**Worked problem: a target elastic constant C11 among crystals of space group Im-3m**

Question: which of the 12 crystals of space group Im-3m reaches an elastic constant C11 of 164.0 GPa, within 6.0 GPa? It is answered by calculating one candidate at a time with SevenNet-0 in SevenNet 0.13.0. The volume per atom of each candidate is known from earlier calculations:

```json
[
  {"candidate": "MnAl3Ni4", "volume per atom (Å³)": 12.11},
  {"candidate": "Ba4HfSn3O12", "volume per atom (Å³)": 14.72},
  {"candidate": "AgMo7", "volume per atom (Å³)": 16.00},
  {"candidate": "Hf3NbAl12", "volume per atom (Å³)": 16.78},
  {"candidate": "Nb4Co7Ge6", "volume per atom (Å³)": 13.46},
  {"candidate": "Ba4Sn3PbO12", "volume per atom (Å³)": 15.14},
  {"candidate": "Ba4ZrSn3O12", "volume per atom (Å³)": 14.86},
  {"candidate": "FeMo7", "volume per atom (Å³)": 15.46},
  {"candidate": "Ta7In", "volume per atom (Å³)": 18.56},
  {"candidate": "V3Sb7", "volume per atom (Å³)": 22.44},
  {"candidate": "Ta3NbAl12", "volume per atom (Å³)": 16.00},
  {"candidate": "W3Sb7", "volume per atom (Å³)": 22.37}
]
```

To choose the next candidate, use the trend seen earlier for crystals of space group Im-3m: those with a larger volume per atom mostly have a lower elastic constant C11.

Candidate one, V3Sb7, has an elastic constant C11 of 96.1 GPa. Too low. Next is Ta7In, chosen for its smaller volume per atom of 18.56 Å³, and it gives 202.2 GPa. Above the target: a larger volume per atom is needed, and W3Sb7, at 22.37 Å³, gives 153.9 GPa. Result: no crystal found. From the results so far and the rule that guided the search, the wanted crystal should have a volume per atom between 18.56 Å³ and 22.37 Å³, yet none of the untried candidates falls in that range. The closest result was that of W3Sb7, with 153.9 GPa.